For Pd (fcc), the Debye temperature is to be brought to 259.6 K, within 2.0 K, by choice of pressure. Each run is a calculation with PET-OMAD-S in UPET. Runs can be carried out at 0, 2, 4, 6 and 8 GPa and at no other setting.

Starting at 0 GPa gives 226.0 K. The first run used a setting at one end of the range, and its value was too low. Only settings on one side remain, so the next run uses 2 GPa. It gives 235.7 K.

The linear estimate from the last two runs is about 6.9 GPa. The next run is at the nearest setting, 6 GPa, and gives 251.6 K. Fitting a straight line to the last two runs gives roughly 8.0 GPa. The closest setting is 8 GPa, where the value is 258.4 K. This meets the target 259.6 K within the tolerance. The search ends, having taken four runs.